### On the share of Gd replaced by Y needed for a given lattice parameter c in GdScO3 (Pnma)

The question here is the share of Gd replaced by Y at which GdScO3 (Pnma) attains a lattice parameter c of 5.4493 Å, within 0.0030 Å, and it is answered by calculations with r2SCAN in the unnamed plane-wave code. Runs could be performed at 0, 25, 50, 75 and 100 % and at no other settings.

Starting at 0 %, the value obtained is 5.4791 Å.

With the first run placed at the extreme end of the range and its result too high, the search could only move in one direction. 50 % was therefore tried next, giving 5.4501 Å. Since this is within the tolerance of the target value, the search was complete after two runs.